The question is simple: for which pressure does the basal-plane product of resistivity and mean free path of MoC (WC type) come to 15.57 ×10⁻¹⁶ Ω m², within a margin of 0.04 ×10⁻¹⁶ Ω m²? Calculations with r2SCAN in the unnamed plane-wave code supply the answer. The calculations can only be run at a fixed set of settings, however: 0, 5, 10, 15 and 20 GPa.

We begin at 20 GPa, which yields 15.35 ×10⁻¹⁶ Ω m². The search began at an extreme setting, and the result came out too low. That leaves settings on one side only. Trying 10 GPa next gives 15.73 ×10⁻¹⁶ Ω m². The linear estimate from the two latest runs is about 14.2 GPa. Running at 15 GPa, the nearest possible setting, gives 15.54 ×10⁻¹⁶ Ω m². This falls within the tolerance of the target, and the search ends after three runs.